At which strain along [11-20] under uniaxial stress does the volume per atom of BN (P6_3/mmc) come to 8.919 Å³, within 0.020 Å³? Calculations with rev-vdW-DF2, run in VASP 6.6.1, are used to find out. Runs can be carried out at -2.4, -1.2, 0, +1.2 and +2.4 %, and nowhere in between.

Starting at +2.4 %, the result is 9.109 Å³. At this stage the result is too high. It is known that stretching a crystal usually gives it more volume, so the search moved to 0 %, which gave 8.931 Å³. That is close enough to the target of 8.919 Å³, and the search stops after two runs.